Which of 11 crystals of space group I-4m2 that contain nitrogen has a shear modulus of 92 GPa, within 5 GPa? The shear modulus is calculated for one candidate at a time with PET-MAD-S 1.6 in UPET. For each candidate, the formation energy from earlier calculations is given in the table below.

```
candidate	formation energy (eV/atom)
CaMgHN	-0.74
Ti4CN2	-1.55
Au4BrN	0.54
LiTa2SbN4	-0.50
Ga2InN3	-0.44
LiTa2InN4	-0.79
YSc2AlGa4N8	-1.09
GaIn2N3	-0.26
Zr2Hf2CN2	-1.49
AlIn2Sb2N	0.04
Au4IN	0.56
```

Earlier results for crystals of space group I-4m2 that contain nitrogen show that those with a higher formation energy mostly have a lower shear modulus. This tendency guides the choice among the candidates. The first candidate is Ga2InN3, with a shear modulus of 86 GPa. With the result below the target, we continue with LiTa2SbN4, whose formation energy is lower at −0.50 eV/atom. It gives 94 GPa. With this result, the crystal sought has been found, after two runs in total.